**Search over biaxial strain in the (001) plane for a target band gap of YScInN3 (Imm2)**

The aim is a band gap of 1.01 eV for YScInN3 (Imm2), within 0.01 eV, and the biaxial strain in the (001) plane needed for it is determined by calculation (PBEsol, GPAW 26.7.0). Calculations can be carried out only at the following settings: -2.4, -1.6, -0.8 and 0 %.

A first run was made at 0 %, giving 1.13 eV. Since the first run, at an extreme setting, gave a value that was too high, the settings on one side only are left. The next run is made with -1.6 %, giving 1.00 eV. The result lies within the tolerance of the target, and no further runs are made. In total, two runs were required.